For GaIn3AsN3 (Amm2), the share of In replaced by Al is varied until the density comes to 5.18 g/cm³ within 0.10 g/cm³, with each run calculated by PBEsol in VASP. We can run the calculations at 0, 16.7, 66.7, 83.3 and 100 %, and at no other settings.

The search begins at 0 %, which gives 6.44 g/cm³.

Starting from an end setting gave a result that is too high. The search therefore proceeds in the one direction left open, to 66.7 %, where the result is 5.12 g/cm³.

This lies within the tolerance, so the search ends here.

Exactly 5.18 g/cm³ would correspond to about 63.7 %, interpolated between the runs.